## Determination of the share of Ba replaced by Sr that yields a target lattice parameter c in BaIF (P4/nmm)

The question addressed here is at which share of Ba replaced by Sr the lattice parameter c of BaIF (P4/nmm) reaches 8.8107 Å, within 0.2000 Å. It is answered by PBE calculations in ABINIT 10.8.3. The available runs are restricted to 0, 25, 50, 75 and 100 %, and no intermediate settings can be computed.

A first calculation at 50 % gives 9.5779 Å. As the result is too high and its dependence on the setting is not yet known, a second run follows at 25 %, which yields 9.2501 Å. The value moved towards the target but not far enough. Continuing in the same direction, the run at 0 % gives 8.3992 Å. Between 0 % and 25 %, two neighbouring settings, the result passes through the target value of 8.8107 Å, yet neither setting gives a result within the tolerance. 0 % is the closer of the two, with 8.3992 Å. By linear interpolation, the target would be reached at about 12 %.